The target is a volume per atom of 10.577 Å³, within 1.000 Å³. There are 15 crystals of three elements to choose from. Candidates are calculated one by one, using PBEsol+D3(BJ) in GPAW. The mean atomic mass is already available for all candidates. The table gives it.

| candidate | mean atomic mass (u) |
|---|---|
| SrLiO2 (P4/mmm) | 32 |
| ZnCdTe2 (P-4m2) | 108 |
| AlGaO3 (R3c) | 29 |
| MgCdSe2 (P-6m2) | 74 |
| LaLuO3 (cubic perovskite) | 72 |
| TlCuS2 (P-4m2) | 83 |
| BaBrF (P4/nmm) | 79 |
| CdSnTe2 (P4/mmm) | 122 |
| Zn3HgS4 (P3m1) | 66 |
| Cs2BrCl (R-3m) | 95 |
| Mg2SeS (R-3m) | 40 |
| LiGaC (half-Heusler) | 30 |
| Zn4SeS3 (P-43m) | 55 |
| LiAlO2 (P6_3/mmc) | 16 |
| Pb2SbI (P3m1) | 166 |

Among crystals of three elements, a higher mean atomic mass mostly goes with a larger volume per atom. Earlier results show this. We use it to pick the next candidate.

1. First comes Mg2SeS. Its result is 18.053 Å³.
2. Too high. The next candidate needs a lower mean atomic mass. That is LiAlO2, at 16 u. Its result is 9.767 Å³.

This is the crystal we were looking for.